# Films with (111) faces: identification of a crystal with a target surface energy

The task is to find which of 11 films with (111) faces has a surface energy of 0.61 J/m², within 0.06 J/m². The surface energy is calculated for one candidate at a time with PET-OMat-S in UPET. Values of mean nearest-neighbour distance for each candidate, from earlier calculations, are listed below.

| candidate | crystal structure | film | mean nearest-neighbour distance (Å) |
|---|---|---|---|
| Cu(111) | fcc | 4.1 Å | 2.545 |
| Ir2P(111) | antifluorite | 6.5 Å | 2.381 |
| YPb3(111) | Cu3Au type | 14.1 Å | 3.258 |
| Cr(111) | bcc | 6.5 Å | 2.352 |
| Cs2ZrI6(111) | Fm-3m | 6.7 Å | 3.134 |
| PdSb2(111) | Pa-3 | 3.7 Å | 2.822 |
| Fe3Pt(111) | Cu3Au type | 8.6 Å | 2.597 |
| Ti2Ni(111) | antifluorite | 13.3 Å | 2.503 |
| GaFe3(111) | Cu3Au type | 8.4 Å | 2.526 |
| Ti3Ag(111) | Cu3Au type | 7.1 Å | 2.843 |
| Au(111) | fcc | 14.1 Å | 2.931 |

Among films with (111) faces, a larger mean nearest-neighbour distance has mostly been found together with a lower surface energy in earlier results. This trend is used to select candidates.

First run: Ti3Ag(111), with a surface energy of 1.60 J/m². Since the value is above the target, YPb3(111) is chosen next for its larger mean nearest-neighbour distance of 3.258 Å. It yields 0.34 J/m². A linear estimate from the last two results gives a mean nearest-neighbour distance of roughly 3.169 Å. The closest remaining candidate is Cs2ZrI6(111) (3.134 Å), with a result of 0.02 J/m². The result for Cs2ZrI6(111) moved away from the target, contrary to the rule of thumb, so the mean nearest-neighbour distance is not the only factor. The search continues. Since the value is below the target, Au(111) is chosen next for its smaller mean nearest-neighbour distance of 2.931 Å. It yields 0.62 J/m². This meets the target of 0.61 J/m², so the search ends with this crystal after four runs.